Finding a crystal with a chosen density among crystals that contain carbon

In this example we had 9 crystals that contain carbon and wanted to find one with a density of 13.06 g/cm³, within 0.50 g/cm³. We calculated the density with PBEsol+D3(BJ)+ATM in GPAW, one candidate at a time. The table below lists the mean atomic mass of each candidate, which was already known before the search.

```
candidate	structure	mean atomic mass (u)
SiC	wurtzite	20.0
HfC	rock salt	95.3
CaC2	I4/mmm	21.4
Ta2CN	P4/mmm	97.0
WC	WC type	97.9
TiC	rock salt	29.9
HfC	NiAs type	95.3
ZrC	rock salt	51.6
ZrC	NiAs type	51.6
```

Among crystals that contain carbon, a higher mean atomic mass had mostly gone together with a higher density in earlier results. This pattern helped us decide which candidate to try.

Our first calculation was for ZrC (NiAs type), which gave 6.89 g/cm³. The last value was too low, so we looked for a higher mean atomic mass. With 95.3 u, HfC (rock salt) fit, and it gave 13.08 g/cm³. Since this matched the target of 13.06 g/cm³ closely enough, we had found the crystal we wanted.